**Which of the crystals of space group F222 meets a target density of states near the Fermi level**

This search uses PBE in the unnamed code to calculate the density of states near the Fermi level of 8 crystals of space group F222, one at a time, until one comes to 0.422 states/eV per atom within 0.007 states/eV per atom. From previous calculations, the volume per atom of every candidate is known. The table lists them.

\begin{tabular}{lr}
\hline
candidate & volume per atom (Å³) \\
\hline
ZrTiSi2Ge2 & 16.4 \\
HfTiSi4 & 15.3 \\
TiNbSi2Ge2 & 15.4 \\
TiTaSi2Ge2 & 15.3 \\
Si3GeSn2 & 20.4 \\
TiVSi2Ge2 & 14.4 \\
GeSn & 23.9 \\
Si3GePb2 & 22.5 \\
\hline
\end{tabular}

Among crystals of space group F222, a larger volume per atom has mostly gone with a higher density of states near the Fermi level in earlier results. That is used here to pick candidates.

First up is GeSn, which gives 0.477 states/eV per atom. Above target. Next is Si3GeSn2, chosen for its smaller volume per atom (20.4 Å³), and it gives 0.425 states/eV per atom. That is a match, which ends the search after two runs.